For SiGe (zinc blende), we search for the shear strain between [110] and [001] that brings the minimum direct gap to 1.48 eV, accepting any result within 0.03 eV. All runs use r2SCAN in GPAW. Runs are available at 0, +1.8, +3.6 and +5.4 % and at no other settings.

The first run, at 0 %, gives 2.08 eV.

With the first run at a limit of the range and its value too high, the remaining choices all lie on one side. The run at +3.6 % yields 1.73 eV.

At +5.4 %, the available setting closest to the linear estimate of +6.2 % from the last two runs, the result is 1.49 eV.

The result is close enough to the target of 1.48 eV, and no further runs are needed.